### Picking a crystal by maximum atomic spin moment from among films that contain ruthenium

Let's find a crystal among 15 films that contain ruthenium whose maximum atomic spin moment is 3.8 μB, within 0.1 μB. We run FLEUR with PBE on one candidate at a time.

We start from what earlier calculations tell us about the density of states near the Fermi level of each candidate:

| candidate | crystal structure | film | DOS within 0.2 eV of the Fermi level (states/eV per atom) |
|---|---|---|---|
| FeRu2Si(110) | Heusler | 8.3 Å | 0.897 |
| CoRu2Sn(110) | Heusler | 8.8 Å | 1.613 |
| AlNi2Ru2(001) | – | 7 Å, Ni at the surface | 1.538 |
| Pd2Pt2Ru(100) | – | 8 Å, Ru at the surface | 1.545 |
| AlCo2Ru2(001) | – | 7 Å, Co at the surface | 1.529 |
| FeNi2Ru(101) | – | 8 Å, Ru at the surface | 1.152 |
| Mn2RuSi(110) | F-43m | 4.1 Å | 0.721 |
| Fe2NiRu2(001) | – | 7 Å, Ru at the surface | 1.640 |
| CoRu(10-10) | P-3m1 | 9.2 Å | 1.194 |
| Zr2Ir3Ru3(111) | – | 9 Å, Ru at the surface | 1.220 |
| Fe2RuOs(110) | – | 8 Å, Os at the surface | 1.304 |
| CoNi3PtRu(100) | – | 13 Å, Ru at the surface | 1.394 |
| Fe3Ni5Ru2(101) | – | 10 Å, Ru at the surface | 1.062 |
| FeRu(110) | – | 8 Å, Ru at the surface | 1.502 |
| FeCo2Ni2Ru(001) | – | 12 Å, Ru at the surface | 1.257 |

For films that contain ruthenium, earlier results suggest that a higher density of states near the Fermi level mostly goes with a smaller maximum atomic spin moment. That tells us which candidate to try.

1. The first candidate is Pd2Pt2Ru(100), which gives 1.1 μB.
2. This is below the target. The next crystal is Mn2RuSi(110), whose density of states near the Fermi level of 0.721 states/eV per atom is lower. It gives 3.8 μB.

This result is close enough to 3.8 μB, which makes it the crystal we were after.